Aim: find the share of Nb replaced by Hf at which Nb3B2 (P4/mbm) has a lattice parameter a of 6.351 Å, within 0.010 Å. Method: r2SCAN, run in the unnamed code. No setting other than 0, 16.7, 50, 83.3 and 100 % can be run.

The search begins at 83.3 %, which gives 6.421 Å. The value is above the target. With only one run the direction is unclear, so 16.7 % is tried next, giving 6.250 Å.

A straight line through the two latest points meets the target at roughly 56 %. Next is 50 %, the nearest available, giving 6.353 Å. This lies close enough to the target of 6.351 Å, and the search stops after three runs.